### Setting the maximum zone-centre phonon frequency without LO shift of Al11InO17 (P6_3/mmc) through the choice of biaxial strain in the (10-10) plane

The aim is the biaxial strain in the (10-10) plane that brings the maximum zone-centre phonon frequency without LO shift of Al11InO17 (P6_3/mmc) to 950 cm⁻¹, within 7 cm⁻¹. Calculations with r2SCAN in the unnamed code answer this. Runs exist for -1, 0, +1 and +2 % and for no other setting.

Starting at 0 %, the result is 1044 cm⁻¹. The result is above the target. To find the direction, a second run is made at -1 %, which gives 1089 cm⁻¹.

A linear estimate from the last two runs puts the target at about +2.1 %. The nearest setting available is +2 %, which gives 951 cm⁻¹. The target of 950 cm⁻¹ is thus met within tolerance, after three runs.